For Ca2NbSnO6 (I4/m), we look for the pressure that gives a density of 5.351 g/cm³ (within 0.020 g/cm³). Calculations with PBEsol in VASP 6.6.1 will tell us. Keep in mind that we cannot pick any setting we like. Runs exist for 0, 2.5, 5 and 7.5 GPa and nothing else.

Our starting point is 2.5 GPa. There the value is 5.160 g/cm³. Physics tells us that pressure raises the density. The value is too low, so we step to 5 GPa. The result is 5.260 g/cm³.

A linear estimate from the last two runs puts the target near 7.3 GPa. We take the closest setting we have, 7.5 GPa. The result is 5.342 g/cm³. That is within the tolerance, so the search ends.